Selection among crystals of space group Cm that contain selenium by band gap

Which of the 9 crystals of space group Cm that contain selenium has a band gap of 0.931 eV, to within 0.090 eV? Calculations with HSE06@PBE in GPAW answer this, taking one candidate at a time. The atomic positions and cell shapes come from an earlier relaxation with r2SCAN. The mean atomic mass of each candidate is already known and is listed below.

<table>
<tr><th>candidate</th><th>mean atomic mass (u)</th></tr>
<tr><td>MgCd2Te2Se</td><td>97</td></tr>
<tr><td>Pb6Te2Se3S</td><td>147</td></tr>
<tr><td>Cd5HgSeS5</td><td>83</td></tr>
<tr><td>Mg3ZnSe2S2</td><td>45</td></tr>
<tr><td>Mg2Cd2Te3Se</td><td>92</td></tr>
<tr><td>Zn3HgSe4</td><td>89</td></tr>
<tr><td>Bi3AsTe5Se</td><td>142</td></tr>
<tr><td>Mg3CdSe2S2</td><td>51</td></tr>
<tr><td>Mg3HgSe2S2</td><td>62</td></tr>
</table>

Among crystals of space group Cm that contain selenium, a higher mean atomic mass has in earlier results mostly gone with a smaller band gap. The choice of candidates follows this rule.

Run 1: Pb6Te2Se3S, 0.788 eV. Too low. Next: Bi3AsTe5Se, with a lower mean atomic mass (142 u). Result: 0.896 eV. The tolerance is met, and this crystal is the one looked for. The search took two runs.